### Picking a crystal with a given surface energy from films that contain phosphorus

Which of these 15 films that contain phosphorus reaches a surface energy of 0.71 J/m² (within 0.04 J/m²)? We check one candidate after another with PET-OMAD-S+D3(BJ) calculations in UPET 0.3.1.

The table below lists the mean nearest-neighbour distance for each candidate, as found in earlier calculations.

| candidate | crystal structure | film | mean nearest-neighbour distance (Å) |
|---|---|---|---|
| Mg3P2(111) | Pn-3m | 10.4 Å | 2.516 |
| AlGaPN(11-20) | P3m1 | 5.2 Å | 1.978 |
| Al2AsP(11-20) | R3m | 4.0 Å | 2.331 |
| GaIn2AsP2(100) | Imm2 | 8.2 Å | 2.446 |
| Ga3In2P5(11-20) | R3m | 5.9 Å | 2.379 |
| Al5As2P3(11-20) | R3m | 7.9 Å | 2.346 |
| Al2PN(11-20) | P3m1 | 3.5 Å | 1.914 |
| Ga5As4P(11-20) | R3m | 7.9 Å | 2.394 |
| Al5AsP4(100) | I-4 | 13.2 Å | 2.339 |
| In5SbP4(11-20) | R3m | 6.4 Å | 2.548 |
| GaBPN(11-20) | R3m | 8.0 Å | 1.709 |
| Ga5As3P2(100) | Imm2 | 5.9 Å | 2.363 |
| Al4GaP5(100) | Imm2 | 5.8 Å | 2.325 |
| GaP(11-20) | wurtzite | 5.7 Å | 2.315 |
| Al3Ga2As3P2(11-20) | R3m | 4.0 Å | 2.351 |

To choose among the candidates, we lean on earlier results for films that contain phosphorus. In those, a larger mean nearest-neighbour distance mostly came with a lower surface energy.

The first candidate is Ga3In2P5(11-20), and its surface energy comes out as 1.06 J/m².

That is too high, so we pick a crystal with a larger mean nearest-neighbour distance next: Mg3P2(111), whose mean nearest-neighbour distance is 2.516 Å. It gives 0.69 J/m².

This crystal meets the target of 0.71 J/m² within the tolerance, and the search ends.